The aim of this part was to find the pressure at which the band gap of AlB3N4 (Imm2) reached 4.386 eV, within 0.020 eV. To answer this, calculations were run with PBE0 in the unnamed plane-wave code. The crystal structures used here had been relaxed beforehand with r2SCAN+D3(BJ). Calculations could be done only for the settings 0, 1, 2 and 4 GPa, and no values between or beyond these were available.

The search began at 0 GPa, with a result of 4.653 eV.

The value from the first run was too high, and that run had been made at one end of the range of settings. This left only settings on one side, and of these 2 GPa was run next, giving 4.388 eV. This was within the tolerance of the target, so the search ended.